## Finding the biaxial strain in the (001) plane that gives B2SbAs (P-4m2) the wanted volume per atom

We looked for the biaxial strain in the (001) plane at which the volume per atom of B2SbAs (P-4m2) comes to 16.0 Å³, give or take 0.1 Å³. All runs were done with PBEsol in VASP 6.6.1. The available runs cover 0, +1.2, +2.4 and +3.6 %, and nothing in between or beyond.

At +3.6 %, the first result is 16.5 Å³.

So far the result is too high. We know that stretching a crystal usually gives it more volume, so the search moves to +1.2 %. That run gives 16.0 Å³.

This is close enough to the target of 16.0 Å³, and the search ends after two runs.